Target: an ionisation energy of 6.07 eV for GaAlP2 (P3m1), within 0.01 eV, to be reached by adjusting the thickness of a film with (11-20) faces. Runs use HSE06@PBE in GPAW 26.7.0. These calculations use structures previously relaxed with PBE. The settings open to us are limited to 3.9, 5.8, 7.8 and 9.7 Å.

Starting at 3.9 Å: 6.37 eV. The first run used an extreme setting and gave a value that is too high, so only settings on one side remain. Next is 5.8 Å, which gives 6.18 eV.

The step helped but fell short. Continuing to 9.7 Å gives 6.07 eV. The search ends with this run, as the result lies within the tolerance.

The runs, in the sequence they were carried out:

```
thickness (Å)  ionisation energy (eV)
3.9                              6.37
5.8                              6.18
9.7                              6.07
```